Protocol: setting the lattice parameter a of Si7Ge (Pmm2) through the pressure

The question here is which pressure gives Si7Ge (Pmm2) a lattice parameter a of 3.826 Å, to within 0.003 Å. Calculations with PBEsol, run in VASP, are used to answer it. Calculations are available only at the following settings: 0, 1, 2, 3 and 4 GPa.

At 1 GPa, the starting point, the calculation gives 3.852 Å. The present result is too high, and pressure usually shortens the lattice parameters. This points to 2 GPa as the next setting. There the value comes out at 3.839 Å.

The last two runs, joined by a straight line, point to roughly 3.0 GPa. The closest setting that can be used is 3 GPa, and it yields 3.827 Å. That is within the tolerance, and no further run is needed.